For Cd3Te2Se (P-3m1), the pressure giving a mean nearest-neighbour distance of 2.8818 Å within 0.0040 Å is located by calculations with PBEsol in VASP. Runs can be performed at 0, 1.5, 3 and 4.5 GPa, and at no other setting.

Starting at 0 GPa, the calculation returns 2.9161 Å. It is known that pressure usually brings the atoms closer together. As the value was too high, the search moved to 1.5 GPa, and the result was 2.8938 Å. From a straight line through the two latest runs, the target lies at about 2.3 GPa. The nearest setting available is 3 GPa. It gives 2.8738 Å. Neither 1.5 GPa nor 3 GPa gives a result within the tolerance of the target value, although the target of 2.8818 Å lies between their results and no setting lies between them. The best available result is 2.8738 Å, at 3 GPa. By linear interpolation, the target would be reached near 2.4 GPa.